Finding the biaxial strain in the (001) plane that gives GeSn3Se3S5 (Pm) the wanted volume per atom

For GeSn3Se3S5 (Pm), I searched for the biaxial strain in the (001) plane that gives a volume per atom of 22.567 Å³, within 0.030 Å³. The runs used PBE+D3(BJ) in VASP. Any run would have to use one of -0.8, 0, +0.8 and +1.6 %.

Starting at 0 %, I got 22.750 Å³.

Right now the value is too high. Since stretching a crystal usually gives it more volume, I moved to -0.8 %. The value there is 22.556 Å³. This one is within the tolerance. The search is finished.